Selection by ionisation energy from films that contain rubidium

Among 14 films that contain rubidium, which one has an ionisation energy of 6.028 eV to within 0.200 eV? I find out by calculating candidates one by one with r2SCAN, in the unnamed plane-wave code.

The mean nearest-neighbour distance of each candidate is known from earlier calculations and is listed below.

| candidate | crystal structure | film | mean nearest-neighbour distance (Å) |
|---|---|---|---|
| Rb3As(0001) | P6_3/mmc | 21.8 Å | 3.546 |
| Rb2K3Cl5(110) | – | 11 Å, Rb at the surface | 3.142 |
| Rb2SiI5Br(100) | I4mm | 3.9 Å | 2.849 |
| RbFeCl3(10-10) | P6_3/mmc | 12.2 Å | 2.644 |
| RbSbF6(11-20) | R-3 | 11.6 Å | 2.023 |
| CsRbO2(100) | Imm2 | 6.3 Å | 2.183 |
| RbKY2F8(11-20) | – | 8 Å, Rb at the surface | 2.263 |
| CsRb4Ca2As3(100) | I4/mmm | 10.9 Å | 3.293 |
| RbPb2AsBr2(11-20) | P-6m2 | 6.4 Å | 3.036 |
| RbF(001) | rock salt | 5.7 Å | 2.734 |
| Rb2Se(110) | antifluorite | 5.7 Å | 3.350 |
| RbBrO3(11-20) | R3m | 12.3 Å | 1.919 |
| RbCl(001) | rock salt | 10.0 Å | 3.284 |
| RbSrCO3F(11-20) | P-6m2 | 7.9 Å | 1.841 |

For films that contain rubidium, earlier results show that a lower ionisation energy mostly comes with a larger mean nearest-neighbour distance. This guides my choice among the candidates.

RbKY2F8(11-20) comes first and gives 7.910 eV. Since the result lies above the target, I choose a candidate with a larger mean nearest-neighbour distance. It is RbF(001) (2.734 Å), and the result is 5.982 eV. With this result the crystal matches the target, and I stop.